So, for CsGeI2Br (Pmmm), we're looking for the pressure where the density comes out at 4.860 g/cm³, within 0.020 g/cm³. Each run is a PBE calculation in GPAW. Before guessing, remember that the setting can only be 0, 0.5, 1 and 2 GPa, because those are the runs we are able to do.

First we try 0 GPa, which gives 4.409 g/cm³. We are too low at this point. The physics helps here: pressure raises the density. So we move to 0.5 GPa, and that gives 4.536 g/cm³.

Put a straight line through the last two results and it crosses the target around 1.78 GPa. The closest setting on offer is 2 GPa, which gives 4.853 g/cm³. That is within the tolerance, so we stop.